Using r2SCAN in VASP, the band gap of InAlSb2 (R3m) is calculated at several values of the strain along [0001] under uniaxial stress until it comes to 0.783 eV, within 0.002 eV. These values rest on structures relaxed earlier with PBE. Only the following settings can be run: -3, -2, -1 and 0 %.

Starting at 0 %, the value comes out as 0.642 eV. First run: extreme setting, value too low. Only the settings on one side remain, so -2 % comes next. Result: 0.778 eV. The change went the right way, so we go on to -3 %. The result is 0.784 eV. Since this lies within the tolerance, the setting is accepted and the search ends. For exactly 0.783 eV, interpolation between the runs suggests a setting of about -2.83 %.